## Setting the volume per atom of TiNi9Mo2 (R3m) through the strain along [0001] under uniaxial stress

Search over strain along [0001] under uniaxial stress for TiNi9Mo2 (R3m), target volume per atom 11.447 Å³ within 0.006 Å³, using PBEsol in VASP 6.6.1. Runs are possible only at -1, -0.5, 0, +0.5 and +1 %.

At -0.5 % the result is 11.393 Å³. Because stretching a crystal usually gives it more volume and the current value is too low, 0 % is tried next. It gives 11.421 Å³. By a linear estimate the target lies at about +0.46 %. Next run at +0.5 %, the nearest setting: 11.451 Å³. This is within tolerance, and the search ends after three runs.